The task is to find the share of In replaced by Al at which GaIn2As3 (Imm2) has a band gap of 0.415 eV, to within 0.090 eV. The band gap is calculated with PBE+D3 in CP2K 2026.2. The structures used here come from an earlier relaxation with r2SCAN. The available settings are 0, 25, 50, 75 and 100 %, and no other values can be run.

We start at 0 %. The result is 0.000 eV.
Next comes 25 %, which gives 0.164 eV. It is chosen because the first run, made at the extreme setting, gave a value that was too low, so only settings on the opposite side are left to try.
The linear estimate from the last two runs is about 63 %. The closest setting we can use is 75 %, and there the result is 0.979 eV.
A straight line through the last two runs reaches the target at about 40 %. The nearest available setting is 50 %, which gives 0.600 eV.
Between the neighbouring settings 25 % and 50 % the result passes the target of 0.415 eV, but neither of them lands within the tolerance. Of the two, 50 % comes closest, giving 0.600 eV. Drawing a straight line between the two results, the target would be reached at about 39 %.

The table below lists every run described above, in the order in which it was made.

| share replaced (%) | band gap (eV) |
|---|---|
| 0 | 0.000 |
| 25 | 0.164 |
| 75 | 0.979 |
| 50 | 0.600 |